The task is to identify which of 12 crystals of space group F222 has a transverse speed of sound of 3.83 km/s, within 0.10 km/s. The transverse speed of sound is calculated with PET-OMat-S in UPET 0.3.1, one candidate at a time.

For all candidates, the mean atomic mass is available in advance, as shown below.

| candidate | mean atomic mass (u) |
|---|---|
| VSiGe | 51 |
| ZnCdBi4 | 169 |
| ZnCdAs4 | 80 |
| TiTaSi2Ge2 | 72 |
| LaFePdGe2 | 89 |
| ScVSi4 | 35 |
| HfSiGe | 93 |
| TiNbSi4 | 42 |
| NbMoSi2Ge2 | 65 |
| TiTaSi4 | 57 |
| HfTiSi4 | 56 |
| TiVSi4 | 35 |

In earlier results for crystals of space group F222, the crystals with a higher mean atomic mass mostly have a lower transverse speed of sound. The search makes use of this.

The search begins with LaFePdGe2, which gives 2.24 km/s. As the result falls short of the target, the next candidate should have a lower mean atomic mass. TiNbSi4, at 42 u, is chosen and yields 4.90 km/s. This is too high, so a crystal with a higher mean atomic mass is taken next. The choice is TiTaSi2Ge2, with a mean atomic mass of 72 u, and it gives 3.61 km/s. A linear estimate from the two latest results gives a mean atomic mass of approximately 67 u. Of the candidates not yet calculated, NbMoSi2Ge2 lies nearest at 65 u, and it yields 3.84 km/s. Accordingly, this is the crystal sought, and the search is concluded.